# A target minimum direct gap among crystals of space group Cm

This section searches 10 crystals of space group Cm for a minimum direct gap of 0.87 eV, with a tolerance of 0.10 eV. The calculations use r2SCAN+D3(BJ) in GPAW and proceed candidate by candidate. Before these calculations, the structures were relaxed with PBEsol.

The following table gives the known mean atomic mass of each candidate.

```
candidate	mean atomic mass (u)
In3SbAsP	95.35
Al3SbAsP	51.43
In2SiGeO7	40.21
Ga3SbAsP	72.80
AlGa3O6	33.21
Ga6PN5	43.28
KAgCl2	54.47
B3SbAsP	43.35
AlGaPN	35.42
Ga3InO6	42.00
```

Among crystals of space group Cm, a higher mean atomic mass has in earlier results mostly gone together with a smaller minimum direct gap. The search draws on this tendency.

1. The search starts with In2SiGeO7. The result is 3.20 eV.
2. This is too high, so a crystal with a higher mean atomic mass comes next. It is Ga3SbAsP, with a mean atomic mass of 72.80 u, and it gives 0.89 eV.

The tolerance is satisfied. The search ends with this crystal.